# A screen of crystals that contain selenium for a desired minimum direct gap

This section seeks, among 16 crystals that contain selenium, a crystal whose minimum direct gap equals 0.95 eV to within 0.06 eV, with each candidate calculated in turn using r2SCAN as implemented in the unnamed plane-wave code. Before these calculations were carried out, the crystal structures had been relaxed with a different method, rVV10. Already known for each candidate is the mean atomic mass, which the following table lists.

```
candidate   structure  mean atomic mass (u)
SnSe             Pnma                 98.84
Ge2SeS           Amm2                 64.07
Ge3SnTeSe3         Pm                 87.64
Pt3SnSe4S4       P2/m                 95.67
GeSnSb4Se8       R-3m                 93.58
WMo3Te3Se5       P3m1                104.11
GeSe2           I-42d                 76.86
GeBiSb3Se7       P3m1                 99.97
ZnSnTeSe          R3m                 97.67
W2Te3Se          P3m1                138.24
ZrPt3Se4S4       P2/m                 93.38
Sn3Se2S4        P-3m1                 71.37
Mo4Te3Se4S         Pm                 92.88
HfPtSe2S2        P2/m                 99.27
Mo2Te3Se         P3m1                108.95
Sc2TeSe2         R-3m                 75.09
```

Among crystals that contain selenium, a higher mean atomic mass has mostly gone together with a smaller minimum direct gap in earlier results, which provides a guide for the search.

Starting with W2Te3Se, the calculation gives a minimum direct gap of 0.52 eV. Because the value is below the target, Mo2Te3Se is tried next, since its mean atomic mass of 108.95 u is lower. It returns 0.47 eV. Against the rule of thumb, Mo2Te3Se takes the value further from the target, so the mean atomic mass evidently does not decide the outcome on its own. The search goes on from here. With the value too low, the next choice is Mo4Te3Se4S, which has a lower mean atomic mass of 92.88 u and gives 0.86 eV. From a straight line through the last two results, the target should correspond to a mean atomic mass of roughly 89.17 u, and the nearest remaining candidate, Ge3SnTeSe3 with 87.64 u, gives 0.91 eV. The search therefore ends with this crystal, which matches the target of 0.95 eV after four runs.